**Search of crystals of the Cu3Au type for a set value of degree of spin polarisation near the Fermi level**

Among 10 crystals of the Cu3Au type, one with a degree of spin polarisation near the Fermi level of 43.33 % is wanted, to within 1.00 %. The degree of spin polarisation near the Fermi level is obtained for each candidate in turn with LDA, using SIESTA 5.4.2. The geometries were taken from an earlier relaxation with PBE. Each candidate is listed below together with its mean atomic mass, which is already known.

```
candidate	mean atomic mass (u)
MnPt3	160.0
FeNi3	58.0
NiPt3	161.0
FePd3	93.8
FePt3	160.3
FeCo3	58.2
Ni3Pt	92.8
VPd3	92.6
VPt3	159.0
VAg3	93.6
```

For crystals of the Cu3Au type, previous results indicate that the mean atomic mass and the degree of spin polarisation near the Fermi level tend to move in opposite directions, a higher mean atomic mass mostly accompanying a lower degree of spin polarisation near the Fermi level. The next candidate is chosen with this in mind.

The search starts with VPt3, which gives 73.87 %.

Since the result exceeds the target, NiPt3 is chosen next for its higher mean atomic mass of 161.0 u. Its value is 43.72 %.

This crystal matches the target within the tolerance and is the one sought.